The target is a mean nearest-neighbour distance of 1.8086 Å for MgGeO3 (C2/c), within 0.0007 Å. The setting to vary is the pressure. Each run uses PBE in VASP 6.6.1. The available settings are 0, 1.5, 3, 4.5 and 6 GPa. No others can be used.

A run at 0 GPa comes first. It returns 1.8199 Å.

The value so far is too high. We know that pressure usually brings the atoms closer together. The next setting is therefore 3 GPa. It gives 1.8122 Å.

A linear estimate puts the target at about 4.4 GPa. The closest setting we can use is 4.5 GPa. This yields 1.8086 Å.

1.8086 Å is close enough to 1.8086 Å. The search ends at 4.5 GPa, after three runs.